# The mean nearest-neighbour distance of SrTl2PbI6 (C2/m) as a function of biaxial strain in the (001) plane

At which biaxial strain in the (001) plane does the mean nearest-neighbour distance of SrTl2PbI6 (C2/m) reach 3.293 Å, within 0.002 Å? This is answered here by calculations with r2SCAN in VASP. For reference, the available settings are -4.5, -3, -1.5 and 0 %, and no others.

The first run, at 0 %, gives 3.296 Å. So far the result is too high, and stretching a crystal usually moves its atoms apart. The search therefore continues with -1.5 %, and the value becomes 3.287 Å. The search stops here with no setting found. The target of 3.293 Å falls between the results for the neighbouring settings -1.5 % and 0 %, but both miss the tolerance. The closest result is 3.296 Å, for 0 %. Between them, a straight line reaches the target at about -0.5 %.